Finding the strain along [110] under uniaxial stress that gives NbAl3 (I4/mmm) the wanted density

The question is at which strain along [110] under uniaxial stress the density of NbAl3 (I4/mmm) reaches 4.596 g/cm³, within 0.007 g/cm³. We answer it with PBEsol calculations in the unnamed plane-wave code. The set of possible runs is limited to -2, -1, 0, +1 and +2 %.

At +2 %, the first calculation comes out at 4.541 g/cm³. The value so far is too low. We know that stretching a crystal usually lowers its density, so the next setting should lie on the side that corrects this. That points to +1 %, which gives 4.575 g/cm³. Using a straight line through the two latest runs, we'd expect the target at about +0.4 %. We run the nearest setting, 0 %, and get 4.609 g/cm³. Here we run out of settings. The target, 4.596 g/cm³, falls between the results for 0 % and +1 %, which sit next to each other in the list, yet both miss the tolerance. The nearest is 0 % with 4.609 g/cm³, and a linear estimate between them puts the target at roughly +0.4 %.